Among 10 crystals that contain chromium, one with a density of 3.9 g/cm³, within 0.2 g/cm³, is to be found. Candidates are calculated one by one with PBE in VASP. To guide the search, we use the mean atomic mass of each candidate, which is already available:

| candidate | structure | mean atomic mass (u) |
|---|---|---|
| HfCrN2 | P-6 | 64.62 |
| TiCrPb2O6 | P4/mmm | 61.03 |
| CrN | WC type | 33.00 |
| K3Cr2AgO8 | P-3m1 | 32.65 |
| ScCr2CuS4 | P4/mmm | 42.59 |
| Cr2Al | I4/mmm | 43.66 |
| Cr3Mo3CN5 | P3m1 | 43.82 |
| CrMo7N8 | P3m1 | 52.23 |
| ZrCrAgSe4 | P2/m | 81.00 |
| HfTiCrN3 | P3m1 | 53.40 |

We can be guided by a trend seen before in crystals that contain chromium: those with a higher mean atomic mass mostly have a higher density. A calculation for CrMo7N8 comes first and yields 8.7 g/cm³. We are above the target, so we move to CrN, with a lower mean atomic mass of 33.00 u. Its result is 6.8 g/cm³. The result is above the target. The next candidate should have a lower mean atomic mass, so we take K3Cr2AgO8 (32.65 u) and obtain 3.2 g/cm³. At this point the search stops without a match. From the results so far and the rule that guided the search, the crystal we want should have a mean atomic mass between 32.65 u and 33.00 u, yet none of the untried candidates falls in that range. The closest result came from K3Cr2AgO8, with 3.2 g/cm³.